## Searching crystals that contain germanium for a target minimum direct gap

There are 11 crystals that contain germanium to choose from. We want one with a minimum direct gap of 3.02 eV, give or take 0.20 eV. Each candidate is calculated in turn with SCAN in GPAW. Before these calculations, the structures had been relaxed with PBEsol. The table below gives the mean atomic mass of each candidate, which is known in advance.

| candidate | structure | mean atomic mass (u) |
|---|---|---|
| GePbO2 | Cmc2_1 | 78.0 |
| ZrTiGe2O6 | P4mm | 38.0 |
| KSrGeO3F | P-6m2 | 38.0 |
| Mg2SiGeO6 | R3 | 24.5 |
| Hf2SiGeO8 | C2 | 48.8 |
| Si2GeSnSe8 | P2 | 73.3 |
| Hf3GeO8 | P-4m2 | 61.3 |
| Ge3N4 | P6_3/m | 39.1 |
| RuGe | zinc blende | 86.8 |
| SrGaGeH | P3m1 | 57.7 |
| GeSnO4 | Pmn2_1 | 42.6 |

For crystals that contain germanium, earlier results point one way. When the mean atomic mass is higher, the minimum direct gap is mostly smaller. That helps decide which candidate to try.

The search begins with Si2GeSnSe8. The calculation gives 1.57 eV. The result is below the target. We turn to a crystal with a lower mean atomic mass: SrGaGeH, at 57.7 u. Its result is 0.71 eV. The result for SrGaGeH moved away from the target, against the rule of thumb. So the mean atomic mass is not all that counts. The search goes on. To bring the value up, we need a lower mean atomic mass. Mg2SiGeO6 has 24.5 u and gives 5.52 eV. A linear estimate puts the ideal mean atomic mass at about 41.8 u. Among those left, GeSnO4 is nearest with 42.6 u. It gives 1.59 eV. That is too low. So the next crystal should have a lower mean atomic mass. We pick KSrGeO3F, with 38.0 u. It gives 3.19 eV. So the search has found its crystal. It took five runs.